The mean nearest-neighbour distance of Sr2ZrRuO6 (I4/m) is to be brought to 2.1251 Å, within 0.0010 Å, by adjusting the pressure. Each run is a SevenNet-0 calculation in SevenNet. Runs can be performed only at 0, 1.5, 3 and 4.5 GPa.

At 0 GPa, the starting point, the result is 2.1453 Å. The search has so far produced a value that is too high. Because pressure usually brings the atoms closer together, it proceeds to 3 GPa, where the result is 2.1312 Å. A linear estimate from the last two results places the target near 4.3 GPa. The closest setting that can be used is 4.5 GPa, which yields 2.1246 Å. This falls within the tolerance of the target, so the search ends.